## Finding the pressure that gives CsHf2InO6 (P4/mmm) the wanted mean nearest-neighbour distance

At what pressure does CsHf2InO6 (P4/mmm) reach a mean nearest-neighbour distance of 2.2119 Å, within 0.0020 Å? To find out, I run calculations with MACE-MPA-0 in MACE. Runs are possible only at the following settings: 0, 3, 6 and 9 GPa.

At 0 GPa the result is 2.2412 Å.

The value so far is too high. Since pressure usually brings the atoms closer together, the next run moves to 6 GPa, which gives 2.2116 Å.

This meets the target of 2.2119 Å within the tolerance, which ends the search.

An interpolation between runs gives about 5.94 GPa for exactly 2.2119 Å.